**Selection of crystals of space group P312 by elastic constant C11**

Among 14 crystals of space group P312, a crystal with an elastic constant C11 of 170.51 GPa within 20.00 GPa is sought. The elastic constant C11 is obtained for one candidate after another from PET-OMat-S calculations in UPET 0.3.1.

The following table summarises the mean nearest-neighbour distance of the candidates, taken from earlier calculations.

```
candidate   mean nearest-neighbour distance (Å)
ZrMoN2                                    2.231
Al10NiW                                   2.739
VMoN2                                     2.109
TiMoN2                                    2.153
Li2FeP2Te6                                2.567
TaAl10Re                                  2.749
TiNbAl10                                  2.804
NbAl10W                                   2.772
CaSnPbCl6                                 2.819
SrMoGeO6                                  1.996
HfMoN2                                    2.236
Al10WMo                                   2.757
TaAl10W                                   2.771
LaZrTaO6                                  2.071
```

Earlier results for crystals of space group P312 show that those with a larger mean nearest-neighbour distance mostly have a lower elastic constant C11. This guides the choice of the next candidate.

The initial candidate is TaAl10Re, which gives 222.36 GPa. The result lies above the target, so CaSnPbCl6 is taken next because of its larger mean nearest-neighbour distance of 2.819 Å. It gives 43.77 GPa. Using a linear estimate from the last two results, the target corresponds to a mean nearest-neighbour distance of about 2.769 Å. TaAl10W is closest with 2.771 Å, and its calculation yields 211.20 GPa. With the result too high, a candidate with a larger mean nearest-neighbour distance is selected, namely TiNbAl10 at 2.804 Å. It yields 159.73 GPa. This crystal matches the target of 170.51 GPa within the tolerance. The search ends after four runs.